## Using the share of Mg replaced by Zn to reach a given mean nearest-neighbour distance for Mg2SeS (I-42d)

Using the unnamed code with PBEsol, we search for the share of Mg replaced by Zn at which the mean nearest-neighbour distance of Mg2SeS (I-42d) equals 2.412 Å within 0.006 Å. The runs are restricted to 0, 25, 50, 75 and 100 %, and no other settings can be used.

The first calculation is made at 75 % and gives 2.369 Å.

Since the value is too low and one run cannot indicate the direction, we try 25 % next. This gives 2.409 Å. That is within the tolerance, so the search finishes after two runs.